## Crystals that contain phosphorus: selection by minimum optical phonon frequency

Which of 9 crystals that contain phosphorus has a minimum optical phonon frequency of 54 cm⁻¹, within 1 cm⁻¹? Candidates are run in turn with PW91 in GPAW.

Earlier calculations give the following values of volume per atom for the candidates.

| candidate | volume per atom (Å³) |
|---|---|
| GaP (wurtzite) | 21.24 |
| GaInP2 (P-4m2) | 23.63 |
| GaInAsP (Pmm2) | 25.03 |
| GaInAsP (P3m1) | 25.11 |
| Ga3As2P (Imm2) | 22.96 |
| Sr2P2CCl2 (C2/m) | 27.47 |
| AlGaSbP (Pmm2) | 25.16 |
| In2AsP (P-4m2) | 27.82 |
| Ga2AsP (R3m) | 22.52 |

In earlier results for crystals that contain phosphorus, volumes per atom and minimum optical phonon frequencies mostly moved in opposite directions: a larger volume per atom, a lower minimum optical phonon frequency. This trend guides the selection here.

AlGaSbP is calculated first and gives 78 cm⁻¹. Since the result is above target, In2AsP is chosen for its larger volume per atom of 27.82 Å³. It gives 54 cm⁻¹. In2AsP gives 54 cm⁻¹, which is within tolerance. The search is complete after two runs.